Among 12 crystals that contain magnesium, a crystal with a band gap of 1.0 eV, within 0.1 eV, was sought. Candidates were calculated one after another using PBE in FLEUR. Structural relaxation had been done earlier with PBEsol, and those structures were used as input. For each candidate, the mean atomic mass was known beforehand:

```
candidate             mean atomic mass (u)
MgSiN2 (R3m)                          20.1
MgPt (P2_13)                         109.7
K2MgZnF6 (Fm-3m)                      28.2
MgGeO2 (Amm2)                         32.2
MgZn2AsP (P3m1)                       52.2
Mg3ZnO4 (Pm-3m)                       25.3
MgPb5Te3Se3 (P3m1)                   140.0
Mg3Sb2P4 (P-43m)                      48.9
MgZn4CdO6 (P3)                        41.2
MgPb3S4 (Pm-3m)                       96.8
LuMg (CsCl type)                      99.6
Mg2Sc2GaInC4 (I-42m)                  37.1
```

Earlier results for crystals that contain magnesium showed that those with a higher mean atomic mass mostly had a smaller band gap. This guided the choice of candidates.

The first candidate was Mg3ZnO4, with a band gap of 2.3 eV. To bring the value down toward the target, MgZn2AsP was taken next for its higher mean atomic mass of 52.2 u. The result was 0.2 eV. A straight line through the last two results gave about 42.0 u for the mean atomic mass at the target. The candidate left closest to this was MgZn4CdO6, at 41.2 u, and it gave 1.0 eV. This crystal was within the tolerance of the target, and the search ended after three runs.